This part of the data set looks for a crystal among 10 films with (010) faces that contain nitrogen whose work function is 4.881 eV, to within 0.070 eV. Candidates are calculated one after the other with PBE in Quantum ESPRESSO.

Earlier calculations supply the mean nearest-neighbour distance of the candidates, and the table below gathers these values.

```
candidate       crystal structure    film  mean nearest-neighbour distance (Å)
Zr2HfTiN2(010)               Amm2   7.7 Å                               2.1681
Ta3CN2(010)                  Amm2   9.2 Å                               2.0531
Zr2TiNbN4(010)               C2/m   6.3 Å                               2.0680
Zr3CN2(010)                  Immm   4.6 Å                               2.2237
ZrTi5N6(010)                 C2/m   4.6 Å                               2.0825
HfTiN(010)                 Pmn2_1  10.4 Å                               2.1344
Nb5VN3(010)                    Cm   9.1 Å                               2.0641
ZrTiN(010)                   Cmmm  11.5 Å                               2.1457
Ti6CN5(010)                  C2/m   4.5 Å                               2.0675
B3PN2(010)                     Cm   8.0 Å                               1.4834
```

The choice of candidates followed a trend seen in earlier results for films with (010) faces that contain nitrogen, where a larger mean nearest-neighbour distance mostly comes with a smaller work function.

The search begins with Zr2TiNbN4(010), and the calculation gives 3.069 eV.

The result is too low. A crystal with a smaller mean nearest-neighbour distance is chosen next, namely B3PN2(010), with 1.4834 Å, and the calculation gives 5.702 eV.

That result is too high, so the next candidate is a crystal with a larger mean nearest-neighbour distance: Nb5VN3(010), whose mean nearest-neighbour distance is 2.0641 Å. It gives 3.779 eV.

Since the value lies below the target, the search moves to a smaller mean nearest-neighbour distance and takes Ta3CN2(010) (2.0531 Å), which yields 4.447 eV.

For this search, the expected mean nearest-neighbour distance lay between 1.4834 Å and 2.0531 Å, as indicated by the results so far and by the rule used to choose candidates. Since no untried candidate has a mean nearest-neighbour distance in that window, the search was ended there. The closest value came from Ta3CN2(010), at 4.447 eV.